Finding the right biaxial strain in the (001) plane for a chosen volume per atom in ZrHfSiGe (Pm)

We look for the biaxial strain in the (001) plane that gives ZrHfSiGe (Pm) a volume per atom of 18.088 Å³, within 0.040 Å³. Each run is a PET-MAD-S 1.6 calculation in UPET. Runs were possible at a fixed set of settings only. These were -2, -1, 0, +1 and +2 %.

We start at 0 %. The result is 17.890 Å³.

It is known that stretching a crystal usually gives it more volume. With the value too low, the search turns to +2 %. The result there is 18.290 Å³.

A straight line through the last two runs hits the target at about +1.0 %. The nearest available setting is +1 %. It gives 18.087 Å³.

This is close enough to the target of 18.088 Å³. The search stops after three runs.